Calculations with PET-OMat-S in UPET are used to answer one question: at which strain along [001] under uniaxial stress does Ag (fcc) reach a transverse strain of −0.4 %, within 0.1 %? The available settings are limited to -2, -1, +1 and +2 %. Other settings cannot be computed.

At −1 %, the starting point, the value comes out as 0.4 %. Here the result is too high. Since a crystal that is stretched in one direction usually shrinks across it, we can tell where to look rather than guess. The next run uses +1 %, and it yields −0.4 %. That is close enough to −0.4 %, and we can stop here.